This section searches 10 films with (010) faces for one whose ionisation energy is 5.99 eV, within 0.09 eV. Each candidate is calculated separately with PBEsol in VASP 6.6.1. For each candidate, the band gap has been determined in earlier calculations:

```json
[
  {"candidate": "Sr2CN2Cl2(010)", "crystal structure": "C2/m", "film": "10.6 Å", "band gap (eV)": 3.24},
  {"candidate": "AlGaS3(010)", "crystal structure": "Cc", "film": "6.4 Å", "band gap (eV)": 2.17},
  {"candidate": "KAgO2(010)", "crystal structure": "P2_1/c", "film": "7.4 Å", "band gap (eV)": 0.31},
  {"candidate": "Na2CdSnSe4(010)", "crystal structure": "C2/m", "film": "8.0 Å", "band gap (eV)": 1.51},
  {"candidate": "Al4Sb2AsP(010)", "crystal structure": "Cm", "film": "6.2 Å", "band gap (eV)": 0.00},
  {"candidate": "MgZnO2(010)", "crystal structure": "C2/m", "film": "4.5 Å", "band gap (eV)": 0.16},
  {"candidate": "Ge2SnTe3(010)", "crystal structure": "Cm", "film": "8.5 Å", "band gap (eV)": 0.49},
  {"candidate": "HfSnO4(010)", "crystal structure": "Cmmm", "film": "10.2 Å", "band gap (eV)": 1.33},
  {"candidate": "Ca2ZrSnS6(010)", "crystal structure": "P2_1/c", "film": "10.5 Å", "band gap (eV)": 0.89},
  {"candidate": "CaPbF4(010)", "crystal structure": "P2_1/m", "film": "7.5 Å", "band gap (eV)": 4.70}
]
```

Earlier results for films with (010) faces show that a larger band gap mostly goes with a higher ionisation energy. This tendency guided the choice of candidates.

1. For the first candidate, HfSnO4(010), the ionisation energy comes out as 7.02 eV.
2. The result lies above the target, so Al4Sb2AsP(010), whose band gap is smaller at 0.00 eV, is calculated next. It yields 5.21 eV.
3. By a straight line through the last two points, the target corresponds to a band gap of about 0.57 eV. Ge2SnTe3(010), with 0.49 eV, is the closest of the remaining crystals and gives 4.53 eV.
4. Ge2SnTe3(010) does not follow the rule of thumb, as its result lies further from the target. Factors other than the band gap thus contribute. The search proceeds. To raise the result, a candidate with a larger band gap is selected: Ca2ZrSnS6(010) (0.89 eV), giving 6.05 eV.

Its value lies within the tolerance, and it is thus the crystal sought.